At what biaxial strain in the (0001) plane does the volume per atom of Y2ScInN4 (R3m) come to 12.7 Å³, within 0.1 Å³? Calculations with PBEsol in VASP 6.6.1 provide the answer. I could run the calculations only at the following settings: -4.5, -3, -1.5 and 0 %.

A first run at 0 % resulted in 13.1 Å³. The last result was too high, and because stretching a crystal usually gives it more volume, the following run used -1.5 %. It returned 12.8 Å³. This falls within the tolerance, and the search was complete.